Among 10 crystals that contain arsenic, which one has an effective electron mass of 0.45 mₑ, to within 0.02 mₑ? Each candidate is calculated in turn with AM05, using VASP. Each crystal structure was first relaxed with r2SCAN, and the calculations were then performed on the relaxed structures. Earlier calculations give the minimum direct gap of each candidate, as listed in the table below.

| candidate | structure | minimum direct gap (eV) |
|---|---|---|
| SnAs2H5CI3 | Amm2 | 1.19 |
| Ga5AsP3N | Imm2 | 0.51 |
| Al3AsP2 | P-4m2 | 1.42 |
| Al5AsP3N | Imm2 | 1.15 |
| AlGa2As2P | P3m1 | 1.06 |
| Al3In2As3P2 | R3m | 0.87 |
| B6AsN5 | Cm | 1.15 |
| AlInBAs3 | Cm | 0.51 |
| Ag3AsO3 | R3c | 2.06 |
| BeAl2SiAs4 | I-42m | 1.13 |

Among crystals that contain arsenic, a larger minimum direct gap has mostly gone with a larger effective electron mass in earlier results. This helps us decide which candidate to try.

1. For BeAl2SiAs4, the first candidate, the calculated effective electron mass is 0.34 mₑ.
2. The result is below the target, so we move to a crystal with a larger minimum direct gap. We choose SnAs2H5CI3 (1.19 eV), which gives 0.46 mₑ.

That is within the tolerance, so the search ends here after two runs.